We searched 11 crystals of space group Cm for a mean nearest-neighbour distance of 2.421 Å within 0.030 Å, calculating one candidate at a time with LDA in VASP 6.6.1.

Known values of the mean atomic mass for the candidates:

```
candidate,mean atomic mass (u)
AlInSbP,73.6
Al3B3Sb2N4,34.4
AlGa2InP4,50.6
La2YScO6,50.8
AlInO3,38.0
Al5GaSb3P3,55.2
Sc3AlGaIn3N8,43.0
Ru5Mo,100.2
Fe2NiCu,58.5
AlGa2InSb4,96.0
ScGaN2,35.7
```

Following earlier results for crystals of space group Cm, in which a higher mean atomic mass mostly came with a larger mean nearest-neighbour distance, the choice is made accordingly. Starting with Al3B3Sb2N4, the mean nearest-neighbour distance comes out as 1.735 Å. Since the value is too low, we pick AlGa2InSb4 with its higher mean atomic mass (96.0 u) and obtain 2.649 Å. By a straight line through the last two results, the target lies at a mean atomic mass of about 80.6 u. The closest remaining crystal, AlInSbP (73.6 u), gives 2.476 Å. Above the target, hence Fe2NiCu next, whose mean atomic mass of 58.5 u is lower. Result: 2.418 Å. The target, 2.421 Å, is met within tolerance, so the search ends with this crystal after four runs.